# Which share of In replaced by Al gives InAgSe2 (I-42d) the wanted lattice parameter a

This entry searches for the share of In replaced by Al at which InAgSe2 (I-42d) has a lattice parameter a of 8.54 Å, within 0.01 Å. All runs use r2SCAN in VASP. Runs are available only at 0, 25, 50, 75 and 100 %.

The search starts at 100 %. The result is 8.48 Å. The first run sat at an extreme setting and came out too low. That leaves settings on one side only. 50 % is next. It gives 8.59 Å. A straight line through the last two runs reaches the target at about 73 %. The nearest setting available is 75 %. It gives 8.54 Å. That is close enough to 8.54 Å. Search done after three runs.

Runs, in the order made:

| share replaced (%) | a (Å) |
|---|---|
| 100 | 8.48 |
| 50 | 8.59 |
| 75 | 8.54 |